## Elastic constant C44 as a selection criterion for crystals of space group P-4m2 that contain tin

Among 12 crystals of space group P-4m2 that contain tin, the one with an elastic constant C44 of 36 GPa, within 1 GPa, is sought. The elastic constant C44 is calculated with PET-MAD-S 1.6 in UPET 0.3.1 for one candidate at a time.

Earlier calculations provide the volume per atom for each candidate. These values are collected below.

```
candidate,volume per atom (Å³)
Zn2HgSn3P6,23.581
SiGeSn2,28.168
GeSn2Pb,33.634
Si3Sn,23.483
ZrTiPd2Sn2,20.534
SiGeSn6,31.752
GeSn2C,21.762
Ge3Sn,25.992
SnPb3,39.754
NaCuSnN2,15.427
GeSn3,32.294
SiSn2Pb,32.552
```

Earlier results for crystals of space group P-4m2 that contain tin show that those with a larger volume per atom mostly have a lower elastic constant C44. This is used to guide the choice of candidates. The calculation of GeSn2C is carried out first and gives 45 GPa. The last result exceeds the target. A candidate with a larger volume per atom is therefore calculated: Ge3Sn (25.992 Å³), which yields 36 GPa. This is within the tolerance around the target of 36 GPa, so this crystal is the one sought. The search is ended after two runs.